The question was which of 11 crystals of space group C2/m that contain tellurium has a band gap of 0.29 eV, within 0.04 eV. We calculated the band gap for one candidate at a time with PBE in CP2K. Values of volume per atom for all candidates were available from earlier calculations:

```
candidate    volume per atom (Å³)
K2LaYTe4                    38.03
MgZn2Cd2Te5                 26.96
GeSnTe2                     30.65
K2LaAlTe4                   35.94
Ta3Te4                      24.33
Pb4Te2SeS                   31.80
K2LaScTe4                   36.54
Bi4TeSeO4                   20.39
Ge4Sn3Te7                   30.07
InCuTe2                     25.86
Cd5HgTe6                    30.64
```

Among crystals of space group C2/m that contain tellurium, a larger volume per atom had mostly gone with a larger band gap in earlier results, and we chose candidates accordingly. The first candidate was MgZn2Cd2Te5, and its band gap came out as 0.00 eV. This was too low, so a crystal with a larger volume per atom came next: Cd5HgTe6, whose volume per atom is 30.64 Å³. It gave 0.00 eV. The result fell short of the target, so we went to K2LaAlTe4, whose volume per atom of 35.94 Å³ is larger. It gave 0.26 eV. So this was the crystal in question, found after three runs.